Adjustment of the biaxial strain in the (001) plane to reach a chosen strain normal to the plane for Hf2TiMoSi4 (Pm)

This workflow searches for the biaxial strain in the (001) plane that brings the strain normal to the plane of Hf2TiMoSi4 (Pm) to 2.297 % (tolerance 0.200 %). Each run is an r2SCAN calculation in VASP. Runs are possible at -2, -1, +1 and +2 % and at no other setting.

At +2 %, the initial run yields −1.868 %. Because a crystal that is stretched in a plane usually gets thinner across it and the current value is too low, the workflow selects −1 % as the next setting. It returns 1.042 %.

A linear estimate from the last two results puts the target at roughly −2.3 %, so the next run is at −2 %. It gives 2.159 %. As this falls within the tolerance, the search is complete after three runs.